The question is which of 12 crystals that contain sulfur has a c-axis lattice thermal conductivity at 300 K of 5 W/(m K), within 1 W/(m K). The c-axis lattice thermal conductivity at 300 K is calculated with PBEsol in VASP 6.6.1, for one candidate at a time. For each candidate, the Debye temperature is already known from earlier calculations. The following table gives these values.

```json
[
  {"candidate": "Mg2Zn3SeS4", "structure": "I-4m2", "elastic Debye temperature (K)": 306.91},
  {"candidate": "Zn2CdS3", "structure": "P3m1", "elastic Debye temperature (K)": 294.47},
  {"candidate": "Be2TeS", "structure": "P-4m2", "elastic Debye temperature (K)": 440.55},
  {"candidate": "BPS4", "structure": "I-4", "elastic Debye temperature (K)": 415.42},
  {"candidate": "CdZnS2", "structure": "P-4m2", "elastic Debye temperature (K)": 274.95},
  {"candidate": "Cd3SeS2", "structure": "I-4m2", "elastic Debye temperature (K)": 204.43},
  {"candidate": "SiS2", "structure": "I-42d", "elastic Debye temperature (K)": 338.72},
  {"candidate": "CsKS", "structure": "P4/nmm", "elastic Debye temperature (K)": 156.93},
  {"candidate": "Na4SeS", "structure": "P4/mmm", "elastic Debye temperature (K)": 307.98},
  {"candidate": "Mg2SeS", "structure": "P3m1", "elastic Debye temperature (K)": 280.96},
  {"candidate": "Zn2GaCuS4", "structure": "I-42m", "elastic Debye temperature (K)": 361.92},
  {"candidate": "Hg3TeS2", "structure": "I-4m2", "elastic Debye temperature (K)": 144.67}
]
```

The choice is guided by earlier results. For crystals that contain sulfur, those with a higher Debye temperature mostly show a higher c-axis lattice thermal conductivity at 300 K.

The search starts with Be2TeS. It gives 37 W/(m K). The value is too high. So the search moves to a lower Debye temperature. The next candidate is Hg3TeS2 (144.67 K), which gives 0 W/(m K). On a straight line through the last two points, the target lies at a Debye temperature of about 184.65 K. Cd3SeS2, with 204.43 K, is nearest among those left. Its result is 7 W/(m K). A straight line through the last two results puts the target at a Debye temperature of about 187.36 K. Of the candidates left, CsKS comes nearest, at 156.93 K. It gives 1 W/(m K). The search ended without a match. From the results so far and the search rule, the wanted crystal should have a Debye temperature between 156.93 K and 204.43 K. None of the untried candidates lies in that range. The closest result was that of Cd3SeS2, with 7 W/(m K).